We look for the share of Zr replaced by Hf at which ZrO2 (P2_1/c) has a band gap of 4.543 eV. A deviation of up to 0.020 eV is accepted. Each run is an r2SCAN calculation with the unnamed code. All calculations start from structures relaxed with PBE. Runs are only possible at 0, 25, 50, 75 and 100 %.

The first run, at 0 %, gives 4.134 eV. Run one sat at the edge of the available settings. The value it gave was too low. So the search can only move one way from here. Next up is 50 %, which gives 4.303 eV. The last change helped but did not reach the target. We go further, to 75 %, and get 4.377 eV. The direction was right, but the step was too small. The next run is at 100 %, and it gives 4.541 eV. That is within the tolerance of the target. The search ends here.